The task is to find which of 15 films with (10-10) faces has a density of states near the Fermi level of 1.12 states/eV per atom, within 0.03 states/eV per atom. For this, the density of states near the Fermi level of one candidate after another is calculated with r2SCAN, using the unnamed code. Before the search is started, the known values of mean nearest-neighbour distance for the candidates are listed, taken from earlier calculations.

```
candidate,crystal structure,film,mean nearest-neighbour distance (Å)
ZnGaAu(10-10),P-62m,6.3 Å,2.600
WB3(10-10),R-3m,6.0 Å,1.801
Ti4Nb(10-10),–,"13 Å, Nb at the surface",2.670
Nb2Al3Ni(10-10),P6_3/mmc,4.4 Å,2.510
Ru(10-10),–,"12 Å, Ru at the surface",2.617
VMoN2(10-10),P-3m1,9.6 Å,2.029
Ti3TeS2(10-10),–,"8 Å, Te at the surface",2.462
Lu4Zn2CuIr(10-10),R-3m,4.1 Å,2.726
Zn2Ag(10-10),P6_3/mmc,8.8 Å,2.572
ScOs2(10-10),P6_3/mmc,8.9 Å,2.609
Pd3Te4S2(10-10),–,"11 Å, S at the surface",2.558
NbS(10-10),NiAs type,16.9 Å,2.463
LiC6(10-10),P6/mmm,3.7 Å,1.463
MgGa3Ni4(10-10),R-3m,3.6 Å,2.364
TaMo3N4(10-10),P-3m1,12.3 Å,2.136
```

From earlier results it is known that, for films with (10-10) faces, the density of states near the Fermi level is mostly higher when the mean nearest-neighbour distance is larger. This rule, which is limited to films with (10-10) faces, is followed here. The calculation is first made for LiC6(10-10), giving 0.16 states/eV per atom. A larger mean nearest-neighbour distance should bring the value up, so Pd3Te4S2(10-10) is chosen, with 2.558 Å. Its result is 0.42 states/eV per atom. The result lies below the target. For this reason Ti4Nb(10-10) is taken next, as its mean nearest-neighbour distance is larger (2.670 Å). A value of 1.28 states/eV per atom is obtained. A linear estimate from the last two results gives a mean nearest-neighbour distance of about 2.649 Å for the target. Among those left, Ru(10-10) is nearest with 2.617 Å. It gives 1.10 states/eV per atom. This crystal is therefore the one that was looked for, and the search is complete.